**Finding the pressure for a target lattice parameter a in Ag (P6_3/mmc)**

At which pressure does the lattice parameter a of Ag (P6_3/mmc) come to 2.8435 Å, within 0.0040 Å? This is answered with calculations in VASP 6.6.1, using PBEsol. The available settings are limited to 0, 2.5, 5 and 7.5 GPa.

We begin with a run at 0 GPa. This gives 2.8718 Å. The current value is too high. From physics, pressure usually shortens the lattice parameters. The search therefore moves to 2.5 GPa. This run gives 2.8519 Å.

The value moved toward the target without reaching it. The search continues in the same direction at 5 GPa. It yields 2.8338 Å. The settings 2.5 GPa and 5 GPa are neighbours. The target of 2.8435 Å lies between their results. Neither result is within the tolerance. The closer one comes from 2.5 GPa, with 2.8519 Å. A straight line between the two results reaches the target at about 3.7 GPa.